**Selecting one of the barium-doped crystals by its maximum gap near the Fermi level**

We search 14 barium-doped crystals for a maximum gap near the Fermi level of 4.87 eV within 0.10 eV. The maximum gap near the Fermi level of each candidate is calculated separately with PBEsol in the unnamed plane-wave code. The distance to the site's neighbours of each candidate is known from earlier calculations. The values are listed below.

| candidate | crystal structure | defect | mean distance to neighbours (Å) |
|---|---|---|---|
| SrTe | rock salt | Ba-doped, cell of 32 atoms | 3.3781 |
| La2O3 | Ia-3 | Ba-doped, cell of 40 atoms | 2.6332 |
| K4ZnP2 | R-3m | Ba-doped, cell of 28 atoms | 3.6376 |
| Na2Ge3P3 | C2/m | Ba-doped, cell of 32 atoms | 3.4337 |
| HfSiO4 | I4_1/amd | Ba-doped, cell of 48 atoms | 2.4652 |
| Sr2GeO4 | Ama2 | Ba-doped, cell of 28 atoms | 2.5125 |
| NaLiAl2O4 | C2/m | Ba-doped, cell of 32 atoms | 2.5629 |
| SrMoO4 | I4_1/a | Ba-doped, cell of 48 atoms | 2.6748 |
| Na2PS3 | C2/m | Ba-doped, cell of 36 atoms | 3.0521 |
| YTaO4 | C2/c | Ba-doped, cell of 24 atoms | 2.5745 |
| K4BrCl3 | R-3m | Ba-doped, +1% biaxial strain in the (0001) plane, cell of 32 atoms | 3.0603 |
| YScInN3 | P3m1 | Ba-doped, cell of 36 atoms | 2.5638 |
| KMgP | Cmme | Ba-doped, −4.5% biaxial strain in the (110) plane, cell of 24 atoms | 3.4949 |
| Cs2SeBr6 | Fm-3m | Ba-doped, cell of 36 atoms | 3.5770 |

Earlier results for barium-doped crystals show that those with a larger distance to the site's neighbours mostly have a smaller maximum gap near the Fermi level. This guides the choice among the candidates.

The first candidate is Ba-doped KMgP, with a maximum gap near the Fermi level of 1.53 eV.

This result is too low, so the next candidate should have a smaller distance to the site's neighbours. It is Ba-doped HfSiO4, with a distance to the site's neighbours of 2.4652 Å, and gives 4.81 eV.

This value is within the tolerance. The search ends with this crystal, after two runs.